Mean nearest-neighbour distance of Zr5HfC6 (C2/m) as a function of biaxial strain in the (100) plane

For Zr5HfC6 (C2/m), which biaxial strain in the (100) plane gives a mean nearest-neighbour distance of 2.343 Å? Within 0.002 Å is close enough. Calculations with PET-OMAD-S in UPET 0.3.1 will tell. Runs are only possible at 0, +0.75, +1.5 and +2.25 %.

A first calculation at 0 % gives 2.324 Å. The current value is too low. It is known that stretching a crystal usually moves its atoms apart. This points towards +0.75 %, which gives 2.331 Å.

A straight line through the last two runs reaches the target at about +2.04 %. The nearest setting available is +2.25 %. It gives 2.346 Å. Somewhere between +0.75 % and +2.25 % the target is reached. The next run, at +1.5 %, gives 2.338 Å. Here no setting is good enough. The target, 2.343 Å, lies between the results for +1.5 % and +2.25 %, which are neighbours. Both are outside the tolerance. Of the two, +2.25 % comes closest with 2.346 Å. Interpolating linearly, the target would be reached at about +1.97 %.